At which biaxial strain in the (001) plane does the mean nearest-neighbour distance of Si3GeO8 (P2/m) come to 1.819 Å, within 0.001 Å? Calculations with SevenNet-l3i5, run in SevenNet, are used to answer this. Only the settings 0, +1, +2 and +3 % can be used for runs.

The search begins at 0 %, which gives 1.801 Å. The value so far is too low. Since stretching a crystal usually moves its atoms apart, +2 % was run next. It gave 1.819 Å. The target is reached within the tolerance, and the search is stopped.